# Tuning the mean nearest-neighbour distance of TiSn2Se3S3 (P3m1) through the strain along [1-100] under uniaxial stress

We now ask at which strain along [1-100] under uniaxial stress the mean nearest-neighbour distance of TiSn2Se3S3 (P3m1) reaches 2.5741 Å, to within 0.0010 Å, and we answer this with calculations using SevenNet-l3i5+D3(BJ) in SevenNet. The calculations, however, can be carried out only at -2.4, -1.6, -0.8 and 0 %, so any answer has to come from among these settings.

Our first run is made at 0 % and returns 2.5819 Å. To correct a value that is too high, we use the fact that stretching a crystal usually moves its atoms apart. It points to −1.6 % as the next setting, for which we find 2.5661 Å. If we draw a straight line through the last two results, it meets the target at roughly −0.79 %. We therefore run at −0.8 %, the closest setting available, and obtain 2.5738 Å. Since this is within the tolerance of the target, the search ends at this point.